Runs with vdW-DF-cx in SIESTA 5.4.2 were carried out on TiWSe2S2 (P3m1) to find the pressure that gives a mean nearest-neighbour distance of 2.439 Å, within 0.001 Å. The runs are limited to 0, 1.5, 3 and 6 GPa, and no other settings can be calculated.

A first run was made at 1.5 GPa, giving 2.456 Å. It is known that pressure usually brings the atoms closer together. As the current value is too high, 6 GPa is chosen for the next run, and a value of 2.439 Å is obtained. The tolerance is met, so the search is ended here.